The question here is which of 14 crystals of three elements has a volume per atom of 12.375 Å³, to within 0.700 Å³. I calculated the volume per atom of the candidates one after another with SevenNet-0+D3(BJ), using SevenNet.

The mean atomic mass of each candidate is already known and is listed in the table below.

```
candidate,structure,mean atomic mass (u)
LuAlO3,I4/mcm,50
Ti2SiO6,C222,24
GaH2N,P3m1,21
AlGaO3,R-3,29
InAgS2,Ama2,72
Zn2GeO4,I-42d,38
TaNb5O15,P1,42
GaInO3,R3m,47
Au2BrCl,I4_1md,127
SnSiO4,Cmmm,35
Li6Hf2O7,C2/c,34
YAlO3,cubic perovskite,33
Ga5Sb4As,Imm2,91
Al2GaAs3,P3m1,58
```

Within crystals of three elements, earlier calculations show that the volume per atom mostly rises together with the mean atomic mass, such that a higher mean atomic mass means a larger volume per atom. The search followed this trend.

The first candidate was GaH2N, for which I obtained a volume per atom of 10.341 Å³.

The value falls short of the target. I therefore chose a candidate with a higher mean atomic mass, namely YAlO3 (33 u), and obtained 10.055 Å³.

The result for YAlO3 moved away from the target, contrary to the rule of thumb, so the mean atomic mass is evidently not all that matters. I continued the search nonetheless. Since the result is below the target, the next candidate was TaNb5O15, with a higher mean atomic mass of 42 u. This gave 13.239 Å³.

A straight line through the last two results puts the target at a mean atomic mass of about 40 u. Of the remaining candidates, Zn2GeO4 comes closest, at 38 u, and it gave 12.330 Å³.

With this result inside the tolerance, I identified this crystal as the one sought.